Let's search 9 crystals that contain boron for one whose transverse speed of sound comes to 4.25 km/s, within 0.05 km/s, calculating one candidate at a time with PET-OMat-S in UPET. Already known for each candidate is its mean atomic mass, shown below.

```
candidate  structure  mean atomic mass (u)
Al2GaB3N6         Cm                  20.0
FeNiB           Ima2                  41.8
AlGa2B2P5        R3m                  34.3
VZn2BO6           R3                  28.9
ReBC          P6_3mc                  69.7
Fe3NiB2         Cmcm                  41.3
Cu2B2Te3S         C2                  70.4
FeB2          P6/mmm                  25.8
Ta6Si2B        P-62m                 128.1
```

Earlier results for crystals that contain boron show that those with a higher mean atomic mass mostly have a lower transverse speed of sound, so we use that to choose.

The first candidate is ReBC, and it gives 3.65 km/s.

Below the target. Next is Fe3NiB2, whose mean atomic mass is lower at 41.3 u, giving 3.95 km/s.

This undershoots. The search turns to AlGa2B2P5, whose mean atomic mass is lower at 34.3 u. The result is 4.28 km/s.

That matches 4.25 km/s, so the search ends here after three runs.